### BaSrTi2O6 (Fm-3m): strain along [111] under uniaxial stress required for a specified mean nearest-neighbour distance

For BaSrTi2O6 (Fm-3m), the strain along [111] under uniaxial stress is varied until the mean nearest-neighbour distance reaches 2.1471 Å within 0.0010 Å. All runs use rigid-ion Morse in LAMMPS 22 Jul 2025. Only the settings -3, -1.5, 0, +1.5 and +3 % are supported for runs.

The initial run is made at +3 % and gives 2.1541 Å. 0 % is chosen next because the value is too high and stretching a crystal usually moves its atoms apart. The calculation returns 2.1465 Å.

With this result inside the tolerance, the workflow finishes after two runs. Between the runs, interpolation gives about +0.24 % for exactly 2.1471 Å.